The density of CoPd (WC type) depends on the strain along [11-20] under uniaxial stress. We look for the strain along [11-20] under uniaxial stress that gives 10.20 g/cm³, within 0.01 g/cm³. For this we run PET-OMat-S calculations in UPET. The calculations can be done only at -2.4, -1.2, 0, +1.2 and +2.4 %.

The first setting tried is +1.2 %. It yields 10.23 g/cm³.

The last result was too high. The next step follows from the fact that stretching a crystal usually lowers its density. We therefore try +2.4 %. The run gives 10.20 g/cm³. The tolerance is met. The search took two runs in total.